For CoAg (R-3m), a density of 10.337 g/cm³ is wanted, with a tolerance of 0.020 g/cm³. The pressure is changed from run to run, and the density is calculated each time with PBEsol in VASP. Calculations can be run only at the following settings: 0, 2, 4, 6 and 8 GPa.

The first run is made at 0 GPa, and a value of 10.100 g/cm³ is obtained. A value that is too low has been obtained. As pressure raises the density, the next run is made at 2 GPa. This run yields 10.227 g/cm³. The next setting is found with a straight line through the last two runs, which meets the target at about 3.7 GPa. At 4 GPa, the nearest setting available, a value of 10.348 g/cm³ is obtained. The required accuracy has been reached, and the search is finished with three runs.